Calculations with PBE, performed in VASP, are used to determine the pressure at which the volume per atom of NbN (rock salt) equals 11.036 Å³ to within 0.008 Å³. Calculations are available only at the following settings: 0, 1.5, 3 and 4.5 GPa.

The initial setting is 3 GPa. This gives 10.931 Å³. The result up to this point is too low. Given that pressure lowers the volume per atom, the setting 0 GPa is examined next. It gives 11.038 Å³. This agrees with the target of 11.036 Å³ within the tolerance, and the search ends after two runs.